Point defects in crystals that contain oxygen with a given change in volume per atom

The change in volume per atom of 15 point defects in crystals that contain oxygen is calculated one by one with MACE-MPA-0+D3(BJ) in MACE until one comes to 3.614 % within 0.400 %.

Earlier calculations give the distance to the site's neighbours of each candidate, listed below.

| candidate | crystal structure | defect | mean distance to neighbours (Å) |
|---|---|---|---|
| LiVO3 | R-3 | 25% Pb | 2.51 |
| MgZnCdO3 | P3m1 | 25% Cu | 1.98 |
| ZrHfTi2O8 | Cmm2 | Cl-doped, cell of 24 atoms | 2.49 |
| BaSrZrHfO6 | P4/mmm | In-doped, cell of 40 atoms | 2.14 |
| Ga2InCuO4 | P-6m2 | P-doped, cell of 32 atoms | 2.17 |
| SiGeO4 | P2_1 | N-doped, cell of 24 atoms | 1.71 |
| Na2WSnO6 | R-3 | Mo-doped, cell of 40 atoms | 1.93 |
| In2O3 | R-3c | 25% Cu | 2.05 |
| Zn2In2CdO6 | R3m | 16.7% Ga | 1.91 |
| Ba2ZrSnO6 | Fm-3m | Sb-doped, cell of 40 atoms | 2.03 |
| SnO2 | P4_2/mnm | H-doped, cell of 24 atoms | 2.08 |
| La2O3 | P-3m1 | As-doped, cell of 30 atoms | 2.81 |
| GeO2 | P4_12_12 | P-doped, cell of 24 atoms | 1.55 |
| AlGaO3 | C2/m | In-doped, cell of 30 atoms | 2.15 |
| YTaO4 | P2/c | Mo-doped, cell of 24 atoms | 2.02 |

In earlier results for point defects in crystals that contain oxygen, those whose distance to the site's neighbours is larger mostly have a larger change in volume per atom. The selection follows this rule, restricted to point defects in crystals that contain oxygen.

A first calculation for P-doped GeO2 yields −4.344 %.

Too low: the search moves to a larger distance to the site's neighbours, choosing H-doped SnO2 (2.08 Å). The result is 1.008 %.

A straight line through the last two results puts the target at a distance to the site's neighbours of about 2.34 Å. Cl-doped ZrHfTi2O8 comes nearest among those left (2.49 Å) and gives 5.734 %.

By linear estimate from the last two results, the target lies near a distance to the site's neighbours of 2.31 Å. The closest remaining candidate, P-doped Ga2InCuO4 at 2.17 Å, gives 3.401 %.

This matches the target of 3.614 % within the tolerance, so the crystal is the one looked for.